Using WC in SIESTA 5.4.2, the Fermi velocity is calculated for one candidate after another, in order to find which of 10 crystals of space group R3m reaches 7.7 ×10⁵ m/s within 0.2 ×10⁵ m/s. The geometries used here come from a relaxation carried out beforehand with PBE. For each candidate, the already known mean atomic mass is listed below.

| candidate | mean atomic mass (u) |
|---|---|
| ZnGeAsP | 61.0 |
| ZrNbSiB | 55.8 |
| VGe2B | 51.8 |
| InCuO2 | 52.6 |
| GaCuO2 | 41.3 |
| AgSnTeSe | 108.3 |
| TaNbCN | 75.0 |
| AlBSbAs | 58.6 |
| Al2CoCu | 44.1 |
| Si2GeC | 35.2 |

Since earlier results for crystals of space group R3m show that a higher mean atomic mass mostly accompanies a higher Fermi velocity, this relation serves as a guide in choosing among the candidates.

The search begins with ZnGeAsP. Its Fermi velocity is calculated to be 4.3 ×10⁵ m/s.

Since the value is too low, a candidate with a higher mean atomic mass is chosen, namely AgSnTeSe (108.3 u). The calculation gives 7.8 ×10⁵ m/s.

This lies within the tolerance, and the crystal is accordingly the one sought.